Among 8 aluminium vacancies in crystals that contain antimony, we look for one with a defect formation energy of 3.413 eV, within 0.100 eV. The defect formation energy is calculated for one candidate at a time with r2SCAN in the unnamed plane-wave code.

Here is the outward shift of the neighbours for each candidate, as found in earlier calculations.

| candidate | crystal structure | defect | mean outward shift of neighbours (Å) |
|---|---|---|---|
| AlGaSbP | R3m | Al vacancy, −2.25% biaxial strain in the (0001) plane, cell of 27 atoms | −0.346 |
| Al6InSb7 | R3m | Al vacancy (site 6 of 6), cell of 41 atoms | −0.191 |
| AlGaIn2Sb4 | Cm | Al vacancy, cell of 31 atoms | −0.261 |
| Al3GaSbN3 | – | Al vacancy (site 3 of 3), sheet, cell of 31 atoms | 0.200 |
| Al6Sb3AsP2 | Pmm2 | Al vacancy (site 1 of 6), cell of 23 atoms | 0.075 |
| Al3In3Sb2AsP3 | Pmm2 | Al vacancy (next to 3 P and 1 Sb), cell of 47 atoms | −0.503 |
| AlBSb2 | R3m | Al vacancy, cell of 27 atoms | −0.314 |
| Al4Ga2Sb5As | P3m1 | Al vacancy (site 2 of 4), cell of 35 atoms | −0.254 |

Earlier results for aluminium vacancies in crystals that contain antimony show that those with a larger outward shift of the neighbours mostly have a higher defect formation energy as well. This trend guides the choice among the candidates.

1. The first candidate is the Al vacancy in AlGaSbP, whose defect formation energy comes out at 1.292 eV.
2. This is too low, so the next candidate should have a larger outward shift of the neighbours: the Al vacancy in Al6InSb7, with −0.191 Å. It gives 3.035 eV.
3. Since the value falls short, the search moves to the Al vacancy in Al6Sb3AsP2, whose outward shift of the neighbours of 0.075 Å is larger. It gives 4.704 eV.

After three runs, the search comes up empty. The results point to an outward shift of the neighbours somewhere between −0.191 Å and 0.075 Å for the wanted crystal, but no remaining candidate has one there. The nearest was the Al vacancy in Al6InSb7, at 3.035 eV.